**Matching a required minimum optical phonon frequency within crystals of space group P3m1**

The question is which of 10 crystals of space group P3m1 has a minimum optical phonon frequency of 77.9 cm⁻¹, within 4.0 cm⁻¹. I calculate the minimum optical phonon frequency with PBE in SIESTA, one candidate at a time.

The candidates and their volumes per atom, taken from earlier calculations, are listed below.

```
candidate   volume per atom (Å³)
NbMoCN                      10.8
SrMgCuAs2                   23.3
Zn3CdSe4                    24.9
Zn3CdO4                     13.5
InAlSb2                     33.4
VWCO                        11.7
NiPdTeSe                    19.3
LaScO3                      14.2
Zn3CdS4                     21.4
Zn2HgTe2Se                  29.4
```

Earlier results for crystals of space group P3m1 show that those with a larger volume per atom mostly have a lower minimum optical phonon frequency. This relation guides the choice among the candidates. The first candidate is Zn3CdS4, with a minimum optical phonon frequency of 40.1 cm⁻¹. That is too low, so the next candidate should have a smaller volume per atom. I chose LaScO3, whose volume per atom is 14.2 Å³. It gives 127.1 cm⁻¹. Linear estimate from the last two results: a volume per atom of about 18.3 Å³. Nearest remaining candidate: NiPdTeSe, with 19.3 Å³. Result: 78.4 cm⁻¹. This crystal meets the criterion, so I stopped after three runs.